Among 15 crystals that contain aluminium, one with a formation energy of -0.735 eV/atom, within 0.040 eV/atom, is sought. Calculations use PET-MAD-S 1.6 in UPET, one candidate per run. Mean atomic mass is already known for each candidate:

| candidate | structure | mean atomic mass (u) |
|---|---|---|
| AlGa3As2P2 | P3m1 | 56 |
| TiAl2Ag | P4/mmm | 52 |
| Al2GaBN4 | I-42m | 24 |
| Al7Ga2As6P3 | Cm | 48 |
| Li2AlPd | F-43m | 37 |
| AlGaCu2S4 | I-4 | 44 |
| Al2Ga | CdI2 type | 41 |
| AlGaPN | Pmm2 | 35 |
| Y2AlIn3N6 | Amm2 | 53 |
| Al2Ga3InAs4P2 | P1 | 62 |
| AlGa5As4P2 | Pmm2 | 61 |
| AlBi3N4 | P-43m | 89 |
| AlP | wurtzite | 29 |
| Al3As2P | Cmc2_1 | 44 |
| Al3In3Sb4As2 | P3m1 | 89 |

For crystals that contain aluminium, earlier results link a higher mean atomic mass to a higher formation energy in most cases. This trend guides which candidate comes next.

Candidate one, Li2AlPd, yields -0.522 eV/atom. The value is too high. Al2GaBN4, whose mean atomic mass is lower at 24 u, gives -1.164 eV/atom. Linear estimate: mean atomic mass near 33 u. The nearest remaining candidate, AlGaPN at 35 u, gives -0.618 eV/atom. From a straight line through the last two points, the target lies at a mean atomic mass of roughly 33 u. AlP, with 29 u, comes closest and gives -0.731 eV/atom. The result lies within the tolerance, so the search stops at this crystal.